### Screening crystals that contain indium for a chosen value of the band gap

Using rSCAN in VASP, we calculate the band gap of 10 crystals that contain indium one at a time until one comes to 3.24 eV, within 0.07 eV. The crystal structures had been relaxed beforehand with a different method, PBE. The mean atomic mass is already known for every candidate and is listed below.

```json
[
  {"candidate": "In8AgAu", "structure": "C222", "mean atomic mass (u)": 122.3},
  {"candidate": "YScInN3", "structure": "Cmmm", "mean atomic mass (u)": 48.5},
  {"candidate": "YAlInN3", "structure": "Imm2", "mean atomic mass (u)": 45.5},
  {"candidate": "InAu", "structure": "P4/mmm", "mean atomic mass (u)": 155.9},
  {"candidate": "AlGa2InSb4", "structure": "Pm", "mean atomic mass (u)": 96.0},
  {"candidate": "InSb", "structure": "Pmmn", "mean atomic mass (u)": 118.3},
  {"candidate": "CaIn2Si2O8", "structure": "P-3c1", "mean atomic mass (u)": 34.9},
  {"candidate": "KInH2O2", "structure": "Amm2", "mean atomic mass (u)": 31.3},
  {"candidate": "In4SbAsP2", "structure": "P-4m2", "mean atomic mass (u)": 89.7},
  {"candidate": "AlGa2InSe6", "structure": "Cm", "mean atomic mass (u)": 75.5}
]
```

We choose with a rule drawn from earlier results for crystals that contain indium: a higher mean atomic mass mostly means a smaller band gap.

1. We start with YScInN3, whose band gap comes out as 0.85 eV.
2. The result lies below the target. We therefore move to CaIn2Si2O8, with a lower mean atomic mass of 34.9 u, and obtain 3.25 eV.

This result is within the tolerance of the target value, so the search stops, having needed two runs.